Among 13 crystals that contain aluminium, we searched for one with a minimum direct gap of 1.032 eV to within 0.080 eV. Each candidate was calculated in turn with TPSS as implemented in VASP. The geometries come from an earlier relaxation with PBEsol. The candidates and their known mean atomic mass are listed below.

| candidate | mean atomic mass (u) |
|---|---|
| Al4GaAs5 (R3m) | 55.23 |
| Al4Bi2O9 (Pbam) | 44.66 |
| ScAl4InN6 (Cm) | 29.31 |
| Al3BiAsP (Imm2) | 65.97 |
| Al4GaSb5 (R3m) | 78.65 |
| AlSb (zinc blende) | 74.37 |
| Al4As3P (Pmm2) | 45.46 |
| Sr2VAlO6 (Fm-3m) | 34.92 |
| AlGaSbP (Pmm2) | 62.36 |
| AlGa2InS6 (Cm) | 47.36 |
| Al4GaP5 (R3m) | 33.25 |
| GaAlAs2 (R3m) | 61.64 |
| AlGa2N3 (P6_3mc) | 34.74 |

Among crystals that contain aluminium, a higher mean atomic mass mostly goes with a smaller minimum direct gap, according to earlier results. We use this to guide the search.

AlGaSbP was calculated first and gave a minimum direct gap of 0.479 eV. The last result fell short of the target. We therefore moved to a lower mean atomic mass and calculated AlGa2InS6 (47.36 u), obtaining 1.621 eV. A linear estimate from the last two results places the target near a mean atomic mass of 55.10 u. The closest remaining candidate is Al4GaAs5 (55.23 u), which gave 1.448 eV. The last result exceeded the target. We therefore moved to a higher mean atomic mass and calculated GaAlAs2 (61.64 u), obtaining 0.983 eV. It is therefore the crystal that was looked for. The search required four runs.